Picking a crystal by its transverse speed of sound among crystals that contain titanium

Take 14 crystals that contain titanium. We're looking for a transverse speed of sound of 4.214 km/s, to within 0.100 km/s. We compute one candidate at a time, with LDA in the unnamed code. First, the volume per atom of each candidate. These come from earlier calculations.

\begin{tabular}{lrr}
\hline
candidate & structure & volume per atom (Å³) \\
\hline
Hf3TiN4 & Pm-3m & 10.72 \\
TiNi5 & F-43m & 10.95 \\
TiTaAl2 & C2/m & 15.59 \\
HfTiTaN3 & P-3m1 & 10.18 \\
BaSrTiSnO6 & Pmm2 & 12.62 \\
TiPt3 & Cu3Au type & 14.52 \\
HfTi3N4 & Pm-3m & 9.69 \\
Ti2AlMo & Heusler & 15.12 \\
TiN & rock salt & 9.07 \\
MgTiO3 & R-3 & 9.87 \\
Ca2TiRuO6 & P4/mmm & 11.02 \\
ScTiN2 & P4/mmm & 9.87 \\
HfTi2Pb3O9 & Cm & 12.57 \\
Ti2Pt2SiGe & P-4m2 & 16.57 \\
\hline
\end{tabular}

Here is a useful trend. Among crystals that contain titanium, when the volume per atom is larger, the transverse speed of sound is mostly lower. Earlier results show this. We follow it.

1. First candidate: HfTi3N4. Result: 4.978 km/s.
2. That's above the target. We go for a larger volume per atom: Ca2TiRuO6, with 11.02 Å³. Result: 4.399 km/s.
3. Above target. Next is HfTi2Pb3O9, whose volume per atom is larger, at 12.57 Å³. We get 2.190 km/s.

That was three runs in total. Put the results next to the search rule and we get a window for the volume per atom, from 11.02 Å³ to 12.57 Å³. None of the untried crystals fits in that window. The nearest value we saw was for Ca2TiRuO6: 4.399 km/s.